The search asks which of 12 crystals of space group P3m1 that contain arsenic has a volume per atom of 26.681 Å³, within 0.300 Å³. The volume per atom is calculated with LDA in VASP, one candidate at a time. The following table lists the candidates together with their mean atomic masses, which were available beforehand.

| candidate | mean atomic mass (u) |
|---|---|
| Al2InAs3 | 65.59 |
| AlInSbAs | 84.62 |
| Al2AsP | 39.96 |
| In3As2N | 84.72 |
| Ga5InSb3As3 | 87.79 |
| Ga3AsPN | 54.85 |
| Ga4In2Sb3As3 | 91.55 |
| AlGaAs4P3N3 | 44.28 |
| Ga6As5P | 68.66 |
| Ga3SbAsP | 72.80 |
| Al3Ga3As5P | 57.97 |
| Al2GaAsP2 | 43.43 |

For crystals of space group P3m1 that contain arsenic, earlier results show that the mean atomic mass and the volume per atom mostly rise together, with a higher mean atomic mass usually meaning a larger volume per atom. This pattern guided which candidates were tried.

Calculating Ga5InSb3As3 first yields a volume per atom of 25.834 Å³.

The result is too low. A crystal with a higher mean atomic mass is chosen next, namely Ga4In2Sb3As3, with 91.55 u, and the calculation gives 26.745 Å³.

With this the search ended, since this crystal meets the target of 26.681 Å³, after two runs in total.